Using r2SCAN in the unnamed plane-wave code, we look for the strain along [001] under uniaxial stress that brings the Drude plasma energy of IrO2 (rutile) to 3.89 eV, within 0.01 eV. The answer has to come from a fixed set of settings, because runs are possible only at -3, -1.5, 0, +1.5 and +3 %.

We start with 0 % and obtain 3.91 eV. Too high. With only one run we lack a direction, so we calculate at -3 % and find 3.94 eV.

If we draw a straight line through the last two results, it hits the target near +2.0 %. At +1.5 %, the nearest setting, we obtain 3.89 eV. With this value inside the tolerance, the search is complete after three runs.